## Films with (001) faces screened for a prescribed ionisation energy

Among 10 films with (001) faces, the one with an ionisation energy of 6.18 eV, within 0.07 eV, is sought. The ionisation energy is calculated with HSE06@PBE in GPAW for one candidate at a time. The geometries are those obtained from an earlier relaxation with PBE.

Earlier calculations provide the band gap for each candidate. These values are collected below.

\begin{tabular}{lrrr}
\hline
candidate & crystal structure & film & band gap (eV) \\
\hline
NaBiSe2(001) & Fd-3m & 9.1 Å & 1.85 \\
PbSeO3(001) & P2\_1/m & 19.2 Å & 4.18 \\
SnS2(001) & Fd-3m & 5.3 Å & 2.08 \\
PbCO3(001) & Pnma & 8.6 Å & 4.95 \\
SnSe2(001) & Fd-3m & 8.3 Å & 1.02 \\
ZrSO(001) & P2\_13 & 8.6 Å & 3.25 \\
KF(001) & rock salt & 10.8 Å & 7.10 \\
Ge(001) & P4\_32\_12 & 3.6 Å, H-capped & 3.50 \\
RbF(001) & rock salt & 17.2 Å & 6.77 \\
Bi2Se3(001) & Pnma & 17.1 Å & 1.54 \\
\hline
\end{tabular}

The choice of candidates is guided by earlier results for films with (001) faces, in which a larger band gap mostly goes with a higher ionisation energy.

The search starts with Bi2Se3(001), which gives 5.69 eV. A larger band gap is sought in the next candidate because the last result lies below the target. This leads to ZrSO(001), with 3.25 eV, which gives 5.67 eV. Contrary to expectation, ZrSO(001) gives a value further from the target. This indicates that the band gap is not all that counts, and further candidates are considered. A larger band gap is sought in the next candidate because the last result lies below the target. This leads to PbSeO3(001), with 4.18 eV, which gives 6.60 eV. A linear estimate from the last two results places the target near a band gap of 3.76 eV. The closest remaining candidate is Ge(001), at 3.50 eV, which yields 6.21 eV. This crystal is therefore accepted as the one looked for, and the search is concluded.